Which of 11 crystals of space group P4/mmm has a longitudinal speed of sound of 4.38 km/s, within 0.10 km/s? The longitudinal speed of sound is calculated with PBEsol in VASP, one candidate at a time.

Values of the mean nearest-neighbour distance, taken from earlier calculations, are listed for all candidates.

\begin{tabular}{lr}
\hline
candidate & mean nearest-neighbour distance (Å) \\
\hline
NiCu2Hg & 2.633 \\
HfCrC2 & 2.152 \\
Co2RuSi3 & 2.418 \\
Co2AgMo & 2.569 \\
GaInSe2 & 2.813 \\
Sr2SiGeO6 & 1.993 \\
CuRu3 & 2.620 \\
CoAuSn4 & 2.719 \\
Ti3Ni2Mo & 2.603 \\
CsKH2 & 2.999 \\
ZnPt & 2.653 \\
\hline
\end{tabular}

The choice is guided by earlier results for crystals of space group P4/mmm: a larger mean nearest-neighbour distance usually comes with a lower longitudinal speed of sound.

First candidate: CsKH2. Its longitudinal speed of sound comes out as 2.96 km/s. The value lies below the target, so CoAuSn4 is chosen for its smaller mean nearest-neighbour distance, 2.719 Å. It yields 3.63 km/s. The last two results, joined by a straight line, suggest a mean nearest-neighbour distance of about 2.406 Å. The nearest candidate still available is Co2RuSi3 at 2.418 Å. It gives 6.91 km/s. Following a linear estimate, the target should lie at a mean nearest-neighbour distance of about 2.650 Å. No remaining crystal is closer to this than ZnPt, at 2.653 Å. Its result is 4.43 km/s. The result is within the tolerance. This crystal is the one sought, found after four runs.